The search covers 11 crystals of space group C2 and seeks a band gap of 2.8 eV, within 0.1 eV. The band gap of each candidate is calculated separately with r2SCAN in GPAW.

For each candidate, the formation energy is known from earlier calculations and is given below.

| candidate | formation energy (eV/atom) |
|---|---|
| Zr2Ti2Si5Ge3 | -0.4652 |
| Li2Ga2TeS3 | -1.0657 |
| W3Mo5 | 0.0009 |
| Zn2Ge2AsP3 | -0.2798 |
| Pd7PtMo4 | -0.1284 |
| AlGa5Sb4As2 | -0.3155 |
| LuYTa2O8 | -3.5393 |
| Mg10TlPb | -0.0263 |
| Zn2Ge2As3P | -0.2514 |
| TiWSi2Ge2 | -0.2199 |
| HfWO5 | -2.8722 |

Among crystals of space group C2, a higher formation energy mostly goes with a smaller value of band gap, according to earlier results. The search makes use of this.

1. The search starts with LuYTa2O8, whose band gap comes out as 4.6 eV.
2. This result is too high, so the next candidate has a higher formation energy: HfWO5, with -2.8722 eV/atom. It gives 2.8 eV.

This crystal fulfils the condition, which concludes the search.